Searching crystals that contain lithium for a wanted mean nearest-neighbour distance

Which of 15 crystals that contain lithium has a mean nearest-neighbour distance of 2.1059 Å, within 0.0500 Å? We calculate the mean nearest-neighbour distance for one candidate at a time with r2SCAN in VASP 6.6.1.

We already know the mean atomic mass of each candidate, collected in the table below.

```
candidate          structure  mean atomic mass (u)
LiCu2F6                 P321                    28
LiGaPb2O6              P-31m                    59
LiGaPdH6               P-31c                    21
LiN3                    R-3m                    12
NaLi2Hg              Heusler                    59
CaLi2ZrAs4              P4mm                    56
Na2LiScCl6             Fm-3m                    31
Li6VBr8                Fm-3m                    49
SrLi4CS                P-6m2                    23
KLiZnTe2               I-4m2                    73
LiCdH2                P4/mmm                    30
Li2AlInTe4               I-4                    83
LiCdCl3     cubic perovskite                    45
LiCl               CsCl type                    21
LiAlSn2O6             P4/mmm                    37
```

Among crystals that contain lithium, earlier results indicate that the mean atomic mass and the mean nearest-neighbour distance tend to rise together. This is used to guide the choice. The search opens with LiCdCl3, and its mean nearest-neighbour distance is 2.7970 Å. Since the result is above the target, the next candidate should have a lower mean atomic mass. We pick LiN3 (12 u), which gives 1.4388 Å. A straight line through the last two results puts the target at a mean atomic mass of about 28 u. Of the remaining candidates, LiCu2F6 (28 u) comes closest, and it gives 1.8747 Å. A linear estimate from the last two results points to a mean atomic mass near 36 u. The nearest remaining candidate is LiAlSn2O6, at 37 u, which yields 2.1242 Å. That makes it the crystal the search was after, and it ends after four runs.